Which of 12 crystals that contain hafnium has a maximum zone-centre phonon frequency without LO shift of 663.28 cm⁻¹, within 20.00 cm⁻¹? Maximum zone-centre phonon frequency without LO shift is calculated one candidate at a time with PET-OMAD-S in UPET. Mean atomic mass, already known, for each candidate:

```
candidate            mean atomic mass (u)
HfMo2CN2 (P3m1)                        68
Zr3HfSi4 (Pmm2)                        71
ZrHf2TiSi4 (Pm)                        76
HfTa3C4 (Pm-3m)                        96
Hf3GeSnC3 (R3m)                        95
HfFeSi (Pnma)                          87
HfSi4CN8 (Pm)                          30
HfNb3N4 (P-6m2)                        64
Ba2Hf2P3Cl3 (P-6m2)                    83
Hf2Ti5N7 (Immm)                        50
HfOs (CsCl type)                      184
Hf2Cu (I4/mmm)                        140
```

The choice is guided by earlier results for crystals that contain hafnium: where the mean atomic mass is higher, the maximum zone-centre phonon frequency without LO shift is mostly lower. The first candidate, Hf3GeSnC3, gives 711.75 cm⁻¹. To bring the result down, Hf2Cu was tried, having a higher mean atomic mass of 140 u. It gives 155.15 cm⁻¹. Linear estimate from the last two results: mean atomic mass about 99 u. Closest remaining is HfTa3C4, at 96 u, giving 658.31 cm⁻¹. This crystal meets the target of 663.28 cm⁻¹ within tolerance. Search ends.